The goal is to find, among 13 crystals that contain silicon, one with a volume per atom of 23.84 Å³ ± 0.60 Å³. Each candidate is calculated with rev-vdW-DF2 in VASP 6.6.1. The table below lists the known mean atomic mass for every candidate.

| candidate | structure | mean atomic mass (u) |
|---|---|---|
| Nb2Si6Ge3C5 | P3m1 | 39.52 |
| Si3Sn | Pm | 50.74 |
| Zr2Si3Sn2C3 | P3m1 | 54.02 |
| Ga2CdSiO6 | P-6m2 | 37.59 |
| Si3Sn2C | P3m1 | 55.61 |
| SiS2 | CdI2 type | 30.74 |
| BeAu2SiC2 | P-6m2 | 75.84 |
| Si7Ge4SnC4 | P3m1 | 40.87 |
| Si3SnO8 | C2/m | 27.58 |
| MoSiN2F4 | Amm2 | 28.51 |
| SiSnTe2F2 | Pmn2_1 | 73.33 |
| SiGe2Pb | Pmm2 | 95.14 |
| CdSiF6 | P4/mmm | 31.81 |

Earlier results for crystals that contain silicon show that those with a higher mean atomic mass mostly have a larger volume per atom. This guides the choice of the next candidate. The search begins with SiS2, whose volume per atom is 18.17 Å³. The result is below the target. We move to a higher mean atomic mass and try Si3Sn (50.74 u), which gives 23.73 Å³. This crystal meets the target of 23.84 Å³ within tolerance, so the search stops.